Here 10 films that contain aluminium are searched for an ionisation energy of 5.4 eV, within 0.1 eV. LDA runs in VASP 6.6.1 take them one after another. These calculations used structures already relaxed with PBEsol.

Candidates and their band gap, from earlier calculations:

\begin{tabular}{lrrr}
\hline
candidate & crystal structure & film & band gap (eV) \\
\hline
TaAlO4(100) & C2/m & 17.4 Å & 3.64 \\
Al2In3As5(100) & Imm2 & 8.4 Å & 1.09 \\
Al5Sb3As2(11-20) & – & 11 Å, As at the surface & 1.22 \\
AlNO4(100) & P2\_1 & 11.6 Å & 1.78 \\
LiAlO2(001) & P4\_12\_12 & 14.1 Å & 3.87 \\
AlGaSbAs(11-20) & P3m1 & 6.3 Å & 0.43 \\
ScAl2InO6(010) & P2\_1/c & 7.7 Å & 2.33 \\
Al3AsP2(11-20) & P3m1 & 7.8 Å & 1.18 \\
Al2O3(100) & C2/m & 11.5 Å & 4.37 \\
SrAl2InSb(11-20) & P3m1 & 4.5 Å & 0.53 \\
\hline
\end{tabular}

For films that contain aluminium, a larger band gap has mostly come with a higher ionisation energy in earlier results, and the choice uses this.

To begin, SrAl2InSb(11-20) was calculated. It gives 4.2 eV. Below target, so ScAl2InO6(010) is chosen for its larger band gap of 2.33 eV. It yields 6.6 eV. The last two points suggest, on a straight line, a band gap of about 1.43 eV. With 1.22 eV, Al5Sb3As2(11-20) is the closest remaining choice, giving 5.4 eV. Done in three runs: this crystal is the one that was looked for.